# Data for crystals of two elements: locating a given band gap

Calculations with PBE in Quantum ESPRESSO are used to find, among 13 crystals of two elements, one whose band gap is 1.9 eV within 0.1 eV. Candidates are taken one at a time. The geometries were taken from an earlier relaxation with LDA.

The search is guided by the mean atomic mass, known for all candidates and given below.

| candidate | mean atomic mass (u) |
|---|---|
| LaY (WC type) | 113.91 |
| YSe (rock salt) | 83.94 |
| GeSe2 (Fdd2) | 76.86 |
| Nb2O5 (I4/mmm) | 37.97 |
| Cu3Pd2 (P4/mmm) | 80.70 |
| HfC (rock salt) | 95.25 |
| Ta2O5 (Pbam) | 63.13 |
| TiO2 (P4_2/mnm) | 26.62 |
| NiAs2 (C2/c) | 69.51 |
| TiO2 (I4_1/amd) | 26.62 |
| SnO2 (P3_221) | 50.24 |
| Ru5Si3 (Pbam) | 73.70 |
| VO2 (P4_2/mnm) | 27.65 |

For crystals of two elements, previous results indicate that the mean atomic mass and the band gap tend to move in opposite directions, a higher mean atomic mass mostly accompanying a smaller band gap. The next candidate is chosen with this in mind.

The first calculation, for VO2, yields 0.0 eV. Since the result falls short of the target, TiO2 (P4_2/mnm) is chosen next for its lower mean atomic mass of 26.62 u. Its value is 1.9 eV. This crystal matches the target within the tolerance and is the one sought.